Tuning the density of VWO5 (Pmm2) by biaxial strain in the (001) plane

For VWO5 (Pmm2), which biaxial strain in the (001) plane gives a density of 5.459 g/cm³, within 0.020 g/cm³? Each run is a PET-OMat-S calculation in UPET 0.3.1. Only the following settings are available: 0, +1.5, +3 and +4.5 %.

First run: 0 %, giving 5.594 g/cm³. Because stretching a crystal usually lowers its density and the current value is too high, the next setting to try is +1.5 %. This yields 5.447 g/cm³. The result is close enough to the target 5.459 g/cm³. No further run is needed.